Goal: a maximum zone-centre phonon frequency without LO shift of 438 cm⁻¹, within 20 cm⁻¹, among 8 crystals of space group P4/nmm. Method SevenNet-0+D3(BJ), program SevenNet, one crystal per run.

From earlier calculations, volume per atom is already available for each candidate:

```
candidate  volume per atom (Å³)
BaPbF4                    17.67
AgI                       29.60
LiInO2                    11.73
KCdSb                     31.21
CsRbS                     39.02
SrZnNF                    14.02
RbKS                      32.98
SrIF                      26.60
```

Guide for the search: in earlier results for crystals of space group P4/nmm, maximum zone-centre phonon frequency without LO shift mostly falls as volume per atom rises, a larger volume per atom going with a lower maximum zone-centre phonon frequency without LO shift. The first candidate, KCdSb, gives 131 cm⁻¹. This is too low, so the next candidate has a smaller volume per atom: BaPbF4, with 17.67 Å³. It gives 397 cm⁻¹. Linear estimate: volume per atom about 15.58 Å³. Closest remaining candidate SrZnNF (14.02 Å³): 535 cm⁻¹. Result of the search: none. The target was 438 cm⁻¹, and the results together with the guiding rule narrowed the volume per atom of the wanted crystal to the range 14.02 Å³ to 17.67 Å³. The untried candidates all lie outside it. Of the three runs made, the one for BaPbF4 came nearest, with 397 cm⁻¹.